We want to know the biaxial strain in the (0001) plane at which LaYO3 (P-3m1) has a minimum direct gap of 5.790 eV, to within 0.009 eV. The runs below were done with HSE06@PBE in GPAW 26.7.0. The structures used here are not relaxed with the same method. They were relaxed earlier with LDA. Calculations are available only at the following settings: -1.6, -0.8, 0, +0.8 and +1.6 %.

We start at 0 %, which gives 5.684 eV. This value is too low. With only one run we cannot tell in which direction to move, so we try +0.8 % next and get 5.639 eV. The last two runs, joined by a straight line, point to about -1.88 %. The nearest available setting is -1.6 %. It gives 5.785 eV. With this result the target of 5.790 eV is met, and the search ends.